Which of 10 crystals of space group Imm2 that contain arsenic has a maximum zone-centre phonon frequency without LO shift of 346 cm⁻¹, within 10 cm⁻¹? We calculate the maximum zone-centre phonon frequency without LO shift with PET-MAD-S 1.6 in UPET 0.3.1, one candidate at a time.

Before we start, it helps to look at the bulk modulus of each candidate, which is known from earlier calculations.

```
candidate     bulk modulus (GPa)
GaIn2Sb2As                 56.28
AlIn2AsN2                 109.26
In3SbAsP                   53.95
AlGa3InAs5                 62.92
Ga3SbAsP                   62.01
Al2In3Sb3As2               51.90
Al3SbAsP                   64.21
GaIn4Sb3As2                48.20
In2BSb2As                  56.26
Al6BAs6P                   74.69
```

Earlier results for crystals of space group Imm2 that contain arsenic show that those with a higher bulk modulus mostly have a higher maximum zone-centre phonon frequency without LO shift. We can use this to guide our choice. The first candidate is Al3SbAsP, and its maximum zone-centre phonon frequency without LO shift comes out as 401 cm⁻¹. Too high. The next candidate should have a lower bulk modulus, so we take GaIn2Sb2As, at 56.28 GPa, and get 155 cm⁻¹. From a linear estimate through the last two points, the target lay near a bulk modulus of 62.44 GPa. The nearest candidate left was Ga3SbAsP, with 62.01 GPa. Its result was 335 cm⁻¹. If the bulk modulus and the result were linked by a straight line, the target would sit at about 62.36 GPa. We choose AlGa3InAs5, whose bulk modulus of 62.92 GPa is closest, and get 375 cm⁻¹. The search is now finished, and it has not found the crystal we were after. From the rule behind the search and the values computed so far, the bulk modulus should fall between 62.01 GPa and 62.92 GPa. Checking the remaining candidates shows that none of them is in this range. The nearest result came from Ga3SbAsP, at 335 cm⁻¹.